I looked for an electron affinity of 4.9 eV, within 0.1 eV, among 11 single layers. Each candidate was calculated in turn, using LDA in Quantum ESPRESSO. All crystal structures come from an earlier relaxation with r2SCAN+rVV10.

Below is what earlier calculations give for the band gap of each candidate.

| candidate | band gap (eV) |
|---|---|
| SnSb2Te4 | 0.57 |
| Ge2Sb2S5 | 0.57 |
| CrBr3 | 1.31 |
| Ge2TeSe | 0.90 |
| WTe2 | 1.05 |
| PbO | 2.32 |
| PbIF | 2.12 |
| Ge2Sb2Se5 | 0.51 |
| B2O3 | 5.16 |
| BN | 4.57 |
| GeS | 1.57 |

I chose by band gap. In earlier results for single layers, crystals with a larger band gap mostly have a smaller electron affinity.

The first candidate was B2O3. Its electron affinity came out at 2.2 eV.

The result was below the target. So I went to a smaller band gap and chose GeS (1.57 eV). That gave 3.7 eV.

That is too low, so I picked a crystal with a smaller band gap: SnSb2Te4, at 0.57 eV. It gave 4.5 eV.

The value was too low, so the next candidate needed a smaller band gap. Ge2Sb2Se5 has 0.51 eV. Its result was 5.0 eV.

This one fits, so I stopped here.